Among 10 crystals with the cubic perovskite structure that contain hydrogen, which one has a volume per atom of 12.563 Å³, within 0.400 Å³? Calculations with SevenNet-0 in SevenNet check one candidate at a time.

Known values of the mean atomic mass for all candidates:

| candidate | mean atomic mass (u) |
|---|---|
| CsCdH3 | 49.7 |
| KMnH3 | 19.4 |
| CsBaH3 | 54.7 |
| KBaH3 | 35.9 |
| RbMnH3 | 28.7 |
| CsSrH3 | 44.7 |
| CsZnH3 | 40.3 |
| CsCaH3 | 35.2 |
| CsMnH3 | 38.2 |
| BaInH3 | 51.0 |

Among crystals with the cubic perovskite structure that contain hydrogen, earlier results link mean atomic mass and volume per atom. A higher mean atomic mass mostly means a larger volume per atom. We pick candidates on that basis.

Start with CsCaH3. The result is 19.784 Å³.

Too high. Next is KMnH3, whose mean atomic mass is lower (19.4 u). The result is 11.363 Å³.

Too low. Next is RbMnH3, whose mean atomic mass is higher (28.7 u). The result is 12.691 Å³.

The result meets 12.563 Å³. This is the crystal we sought, found after three runs.